The question is which biaxial strain in the (0001) plane gives Zn4SeS3 (P3m1) a volume per atom of 21.32 Å³, to within 0.06 Å³. I answered it with PBE calculations in VASP 6.6.1. Runs are only available at -2, -1, 0, +1 and +2 %.

I started at 0 % and got 21.02 Å³.

The value is too low, and since stretching a crystal usually gives it more volume, the next run uses +1 %. It gives 21.32 Å³. That meets the target of 21.32 Å³ within the tolerance, so no further runs are needed.